## In-plane stress of CdHg3O4 (Pm) as a function of biaxial strain in the (010) plane

The aim is to find the biaxial strain in the (010) plane at which the in-plane stress of CdHg3O4 (Pm) reaches -1.85 GPa, within 0.30 GPa. This is determined from PET-MAD-S 1.6+D3(BJ) calculations in UPET. Only the following settings can be computed: -2, -1, +1 and +2 %.

The search begins at -2 %, which gives -3.84 GPa. The value so far is too low. Since more stretching needs more tensile stress, the next setting is +1 %, which gives 1.34 GPa. From a straight line through the two latest points, the target lies at about -0.8 %. At -1 %, the nearest setting, the result is -1.83 GPa. This meets the target within the tolerance. The search ends after three runs.